Target: a volume per atom of 25.0 Å³, within 0.1 Å³, for Se (P3_121). Setting varied: biaxial strain in the (0001) plane. Method: PBE+D3(BJ) in VASP 6.6.1. Only the settings -3, -1.5, 0, +1.5 and +3 % can be computed.

Starting at 0 %, the value is 24.4 Å³. It is known that stretching a crystal usually gives it more volume. The value so far is too low, so the search continues with +3 %, which yields 25.5 Å³.

By a linear estimate the target lies at about +1.6 %. The run at +1.5 %, the nearest setting, gives 25.0 Å³. This matches the target within the tolerance. The search ends here, after three runs.

All runs described above are listed below in the order they were made.

```
strain (%)  volume per atom (Å³)
0                           24.4
3                           25.5
1.5                         25.0
```